**Search over strain along [111] under uniaxial stress for a set mean nearest-neighbour distance of CuS2 (Pa-3)**

The question is which strain along [111] under uniaxial stress brings the mean nearest-neighbour distance of CuS2 (Pa-3) to 2.152 Å, within 0.001 Å. Calculations with PBEsol in VASP answer it. The set of possible settings is limited to -3, -2, -1 and 0 %.

Run one is at 0 %. It gives 2.154 Å. The value so far is too high. It is known that stretching a crystal usually moves its atoms apart. This points to −2 %. The run there gave 2.148 Å.

A straight line through the last two results points to roughly −0.7 %. The next run uses −1 %, the nearest setting. It yields 2.151 Å. This meets the target of 2.152 Å within the tolerance. The search stops after three runs.